Target: a mean nearest-neighbour distance of 2.68 Å for MgSnPbBr6 (P312), within 0.01 Å. Variable: pressure. Method: PBEsol in the unnamed plane-wave code. The calculations can be done at 0, 2, 4, 6 and 8 GPa and at no other setting.

A first calculation at 0 GPa yields 2.76 Å.

Because pressure usually brings the atoms closer together and the current value is too high, the next setting to try is 2 GPa. This yields 2.71 Å.

The last two runs define a straight line. It hits the target near 3.2 GPa. The run at 4 GPa, the nearest setting, gives 2.67 Å.

This lies within the tolerance. The search ends.